The task is to find, among 12 crystals that contain gallium, a crystal whose minimum direct gap is 2.436 eV to within 0.100 eV. Candidates are computed one by one with HSE06 in VASP 6.6.1. The crystal structures had been relaxed beforehand with a different method, PBEsol.

For each candidate the mean atomic mass is known in advance, as shown in the following table.

| candidate | structure | mean atomic mass (u) |
|---|---|---|
| GaBN2 | P3m1 | 27.14 |
| Ga3PO7 | R3m | 32.01 |
| Y2ScGaN4 | R-3m | 43.56 |
| Ga2InSb3 | P3m1 | 103.26 |
| CaGaInTe4 | I-4 | 105.00 |
| AlGa4As5 | I-4 | 68.05 |
| YScGa2O6 | P2_1/c | 36.93 |
| ScGaIn2N4 | R3m | 50.04 |
| AlGaO3 | R3m | 28.94 |
| LuGaAsP | Pmm2 | 87.65 |
| GaBPN | P3m1 | 31.38 |
| Sr2VGaO6 | Fm-3m | 39.19 |

The choice is guided by what earlier results show for crystals that contain gallium, namely that a higher mean atomic mass mostly comes with a smaller minimum direct gap. For the first candidate, Ga3PO7, the calculation gives 5.395 eV. To bring the value down, we pick LuGaAsP, whose mean atomic mass of 87.65 u is higher. This yields 1.545 eV. A linear estimate based on the last two results suggests a mean atomic mass of about 74.77 u. We therefore calculate AlGa4As5, whose mean atomic mass of 68.05 u is the nearest remaining, and find 1.589 eV. That is too low, so next we take a crystal with a lower mean atomic mass: ScGaIn2N4, whose mean atomic mass is 50.04 u. It gives 2.430 eV. Since the result lies within the tolerance, this is the crystal sought and no further candidates need checking.